## Locating the pressure at which TiWN2 (R-3m) attains a given density

At what pressure does the density of TiWN2 (R-3m) reach 11.01 g/cm³, within 0.01 g/cm³? We answer this with PBE calculations in Quantum ESPRESSO 7.5. Runs are limited to 0, 1.5, 3 and 6 GPa, and no intermediate settings are available.

We begin at 0 GPa, which gives 10.90 g/cm³.
So far the value is too low. It is known that pressure raises the density. The search therefore moves to 3 GPa, which gives 11.01 g/cm³.
With this, the target of 11.01 g/cm³ is met within the tolerance, and the search stops here.